### Finding the biaxial strain in the (0001) plane that gives MoTe2 (P6_3/mmc) a chosen minimum direct gap

The question is which biaxial strain in the (0001) plane brings the minimum direct gap of MoTe2 (P6_3/mmc) to 1.27 eV, within 0.01 eV. Calculations with GLLB-SC in GPAW 26.7.0 answer it. The structures were relaxed beforehand with rev-vdW-DF2. The set of possible settings is limited to -1.5, -0.75, 0, +0.75 and +1.5 %.

First setting: -1.5 %. Result: 1.45 eV. The first setting lay at the edge of the range. The resulting value was too high. The search could only continue in one direction. It continued with -0.75 %. The value there is 1.40 eV. A straight line through the last two runs reaches the target near +1.20 %. The nearest available setting is +1.5 %. It gives 1.19 eV. The linear estimate from the last two runs is about +0.64 %. The closest setting on offer is +0.75 %. The result is 1.27 eV. This is close enough to 1.27 eV. The search is complete.